For AgBiO2 (P4mm), the pressure giving a volume per atom of 14.20 Å³ within 0.06 Å³ is located with PET-OMAD-S calculations in UPET. The settings available for runs are limited to 0, 1.5, 3, 4.5 and 6 GPa.

At 1.5 GPa, a value of 14.67 Å³ is obtained. It is known that pressure lowers the volume per atom. With the current value too high, 4.5 GPa was therefore chosen next, and 14.07 Å³ was obtained. A run at 3 GPa, between 1.5 GPa and 4.5 GPa where the target lies, yields 14.35 Å³. The target of 14.20 Å³ is bracketed by the adjacent settings 3 GPa and 4.5 GPa, neither of which is close enough. The best available result is therefore 14.07 Å³, from 4.5 GPa. A straight line between the two results reaches 14.20 Å³ at approximately 3.8 GPa.